# The mean nearest-neighbour distance of MnFe2Co8Ni (Cmm2) as a function of biaxial strain in the (001) plane

I looked for the biaxial strain in the (001) plane at which MnFe2Co8Ni (Cmm2) has a mean nearest-neighbour distance of 2.448 Å, allowing 0.003 Å either way, and used MEAM in LAMMPS for every run. The settings are limited to -3.6, -2.4, -1.2 and 0 %, so any run has to use one of them.

The search began at 0 %, with a result of 2.480 Å. The current value is too high. Stretching a crystal usually moves its atoms apart, so I chose -1.2 % as the next setting. It gave 2.472 Å. Since the last step helped but fell short, I moved on to -2.4 %, which gave 2.446 Å. Since this lies within the tolerance, no further runs were needed. The search took three runs in total.